## A crystal with the wanted formation energy among crystals that contain strontium

Using VASP 6.6.1 with r2SCAN, I went through 10 crystals that contain strontium one at a time to find one with a formation energy of −3.4822 eV/atom, within 0.1000 eV/atom. The table lists the mean nearest-neighbour distance of each candidate, known from previous calculations.

| candidate | mean nearest-neighbour distance (Å) |
|---|---|
| Ba2SrTi3O9 (Pmm2) | 2.0894 |
| Sr2LaRuO6 (R-3) | 2.1165 |
| SrCaTa2O6 (Imm2) | 2.1199 |
| SrCuSb (P6_3/mmc) | 2.8795 |
| Sr2CaSe3 (P-3m1) | 3.0673 |
| Sr2ZrHfO6 (P4mm) | 2.2050 |
| Sr4Al3InSn4 (P3m1) | 2.9796 |
| Sr2ZrSnO6 (P4/mcc) | 2.1757 |
| SrSn2PbSe6 (Imm2) | 2.7793 |
| SrMnNiAs2 (I-4m2) | 2.6036 |

The choice leans on earlier results for crystals that contain strontium, where a larger mean nearest-neighbour distance has mostly meant a higher formation energy.

I started with SrMnNiAs2, which gives a formation energy of −0.7917 eV/atom. The result is above the target, so the next candidate should have a smaller mean nearest-neighbour distance. Sr2LaRuO6 has 2.1165 Å and comes out at −2.6749 eV/atom. That's too high, so next is a crystal with a smaller mean nearest-neighbour distance: Ba2SrTi3O9, at 2.0894 Å. It gives −3.4663 eV/atom. This crystal fits the target of −3.4822 eV/atom. The search ends here.